Which of the 16 crystals that contain tantalum reaches a maximum zone-centre phonon frequency without LO shift of 683 cm⁻¹, within 30 cm⁻¹, follows from calculations with MACE-MPA-0 in MACE, run for one candidate at a time.

Earlier calculations provide the volume per atom of every candidate. The table shows these values.

```
candidate,structure,volume per atom (Å³)
LaTi2TaO8,I-4m2,13.5
SrTaZnO4,I4mm,14.5
Ta2ZnO6,P4_2/mnm,11.9
Ta8C5,R-3m,13.0
SrLi2TaNbSe7,Cmmm,23.2
Ta3Nb3Sn2,Pmm2,18.8
TaNb2CN2,P-3m1,11.1
Ta2W2C3N,Fmm2,10.7
CaTa2Pb2,P4/nmm,25.0
ZrTaV2Si4,Pmmm,14.8
ZrTa4C5,Immm,11.5
TaNbO4,P-42_1m,12.1
TaNb4C2N3,P-6m2,11.2
TaZn2SbAs4,Pmm2,25.5
TaW2N3,P-62m,10.1
TaNbIr2,P4/mmm,16.2
```

The search relies on a trend from earlier results for crystals that contain tantalum: where the volume per atom is larger, the maximum zone-centre phonon frequency without LO shift is mostly lower. Ta2ZnO6 comes first and gives 854 cm⁻¹. Since the value lies above the target, the search picks TaNbIr2, whose volume per atom of 16.2 Å³ is larger. It gives 195 cm⁻¹. A straight line through the last two results reaches the target at a volume per atom near 13.0 Å³. Nearest among those left is Ta8C5 (13.0 Å³), with a result of 677 cm⁻¹. The crystal therefore fits the target, which ends the search.